Finding the biaxial strain in the (001) plane at which CoNi5Ir2Si8 (Pm) reaches a target volume per atom

For CoNi5Ir2Si8 (Pm), we look for the biaxial strain in the (001) plane that gives a volume per atom of 13.12 Å³ within 0.04 Å³. Each run is a calculation with PBEsol in VASP 6.6.1. Calculations can be carried out only at the following settings: 0, +1.5, +3 and +4.5 %.

We begin at 0 % and obtain 12.42 Å³. Because the current value is too low and stretching a crystal usually gives it more volume, the setting is moved accordingly. The run at +1.5 % gives 12.66 Å³. The last two runs suggest, by a linear estimate, a setting of about +4.4 %. The closest one available is +4.5 %, and it yields 13.15 Å³. With this value the target of 13.12 Å³ is met within the tolerance, and the search is finished.